## Finding the share of Sc replaced by Ti at which ScN (rock salt) reaches a given volume per atom

In this exercise we look for the share of Sc replaced by Ti at which ScN (rock salt) has a volume per atom of 10.1 Å³, within 0.1 Å³. The calculations are done with PET-OMat-S in UPET 0.3.1. The setting cannot be varied freely here, because results can be obtained at 0, 25, 50, 75 and 100 % and at no other values.

At 25 %, the starting point, the result is 11.0 Å³. Because the value is too high and one point fixes no direction, we take a second point at 50 %, where we find 10.5 Å³. Drawing a straight line through the last two results, we expect the target near 70 %. We therefore run at 75 %, the closest setting available, and obtain 10.0 Å³. The result is within the tolerance of the target, so we stop here, having made three runs.